The question is which of 11 crystals of two elements has an elastic constant C11 of 349.48 GPa, within 10.00 GPa. The elastic constant C11 is calculated with PET-OMAD-S in UPET 0.3.1, one candidate at a time. Based on earlier calculations, the candidates have the following mean nearest-neighbour distance:

```
candidate             mean nearest-neighbour distance (Å)
Hg3As2 (Pn-3m)                                     2.7799
Rb2Te (antifluorite)                               3.6503
CO2 (P4_32_12)                                     1.3731
TiCu (CsCl type)                                   2.6291
SiPb3 (P-4m2)                                      2.7867
Bi4Se3 (R-3m)                                      2.9537
Sb4C3 (R-3m)                                       2.2545
GeSe (rock salt)                                   2.7806
LiAu2 (CdI2 type)                                  2.6769
HfSe (WC type)                                     2.6942
Ta3Pt4 (I4/mmm)                                    2.7079
```

The choice is guided by a trend seen in earlier results for crystals of two elements: a larger mean nearest-neighbour distance mostly goes with a lower elastic constant C11.

1. I began with HfSe and got an elastic constant C11 of 216.07 GPa.
2. Since the result is below the target, I picked Sb4C3, with a smaller mean nearest-neighbour distance of 2.2545 Å, and got 144.88 GPa.
3. Here Sb4C3 breaks the rule of thumb, moving away from the target, so more than mean nearest-neighbour distance matters. Since the result is below the target, I picked CO2, with a smaller mean nearest-neighbour distance of 1.3731 Å, and got 354.45 GPa.

With that, the search is over, since this crystal meets the target within tolerance.